## Dependence of the mean nearest-neighbour distance of InAgSe2 (I-42d) on thickness of a film with (110) faces

For InAgSe2 (I-42d), the thickness of a film with (110) faces that gives a mean nearest-neighbour distance of 2.5531 Å within 0.0006 Å is determined with PBEsol, using GPAW. Only the settings 4.3, 6.4, 8.6 and 10.7 Å are available for runs.

A value of 2.5623 Å results from the initial run at 10.7 Å. 6.4 Å was chosen next and gave 2.5513 Å. It was selected because the first run, made at an extreme setting, gave a value that was too high, which leaves only the settings on one side.

The results at 6.4 Å and 10.7 Å bracket the target. A run at 8.6 Å is therefore made and yields 2.5527 Å. This lies within the tolerance of the target, and the search is stopped here.